This search looks for the pressure that brings the volume per atom of Bi2TeO6 (Cmce) to 12.799 Å³ within 0.040 Å³, using VASP with r2SCAN. The settings available for a run are 0, 3, 6 and 9 GPa, and nothing in between.

At 3 GPa, the first calculation comes out at 13.091 Å³. Running 6 GPa next gives 12.806 Å³. This setting was chosen because the value was too high and pressure lowers the volume per atom. The result falls within the tolerance, which completes the search.